# Picking a crystal with a set band gap from crystals that contain gallium

Which of these 10 crystals that contain gallium has a band gap of 2.00 eV, give or take 0.10 eV? One candidate at a time, HISS calculations in the unnamed code answer that.

Below is the mean atomic mass of each candidate, which is known in advance.

| candidate | structure | mean atomic mass (u) |
|---|---|---|
| AlGa4InN6 | Cmmm | 42.1 |
| GaAs | rock salt | 72.3 |
| GaIn6As7 | R3 | 91.6 |
| GaBi | rock salt | 139.4 |
| GaIn6P7 | R3 | 69.7 |
| GaIn6Sb7 | R3 | 115.1 |
| GaN | rock salt | 41.9 |
| GaN | wurtzite | 41.9 |
| GaSb | rock salt | 95.7 |
| GaP | rock salt | 50.3 |

The choice is guided by a trend seen in earlier results for crystals that contain gallium: a higher mean atomic mass mostly goes with a smaller band gap.

First up is GaBi, which gives 0.00 eV.

To bring the value up, GaIn6As7 is next, as its mean atomic mass is lower (91.6 u). The result is 0.92 eV.

With the last result too low, GaIn6P7 follows (mean atomic mass 69.7 u, which is lower), and it gives 2.05 eV.

This crystal matches 2.00 eV within tolerance, which ends the search.